The strain along [110] under uniaxial stress giving Li3Sb (Fm-3m) a volume per atom of 17.518 Å³ (within 0.020 Å³) is sought. Each run uses PBE in VASP. Runs are available only at -1.6, -0.8, 0, +0.8 and +1.6 %.

Initial setting +0.8 %, result 17.760 Å³. The result is too high, and stretching a crystal usually gives it more volume. That points to -0.8 %, which was run next and gives 17.591 Å³. A line through the last two results gives about -1.49 %. Nearest setting is -1.6 %, result 17.509 Å³. That meets the tolerance. No further runs needed.

Run list, in order of execution:

```
strain (%),volume per atom (Å³)
0.8,17.760
-0.8,17.591
-1.6,17.509
```